# Selection from crystals that contain tin by effective electron mass

A crystal with an effective electron mass of 0.816 mₑ, within 0.010 mₑ, was sought among 11 crystals that contain tin. The effective electron mass was calculated for one candidate after another with revPBE in GPAW. Before these calculations, the structures were relaxed with PBEsol. Listed below is the band gap of each candidate, taken from earlier calculations.

| candidate | band gap (eV) |
|---|---|
| SnSiO4 (F-43m) | 2.97 |
| Ge2SnC3 (Cc) | 1.45 |
| Zn2GeSnO6 (R3) | 1.39 |
| SiSnC2 (P3m1) | 1.67 |
| SiGe3Sn2N8 (Pm) | 1.50 |
| BaZrHfSnO6 (Fmm2) | 3.07 |
| ZrSnPb2O6 (Pmm2) | 2.30 |
| Ca2ZrSnO6 (Pmm2) | 2.64 |
| SnO2 (P3_221) | 1.90 |
| Si4GeSnN8 (Pm) | 2.83 |
| TiSnPb2O6 (I4mm) | 2.52 |

Among crystals that contain tin, earlier results indicate that the effective electron mass is mostly larger where the band gap is larger. This served as a guide in the search.

The first calculation was done for Ge2SnC3 and gave an effective electron mass of 0.319 mₑ.

To bring the result up, BaZrHfSnO6 was taken next, as its band gap of 3.07 eV is larger. It gave 0.817 mₑ.

This agrees with the target of 0.816 mₑ within the tolerance, and the search was concluded with this crystal. In total, two runs were made.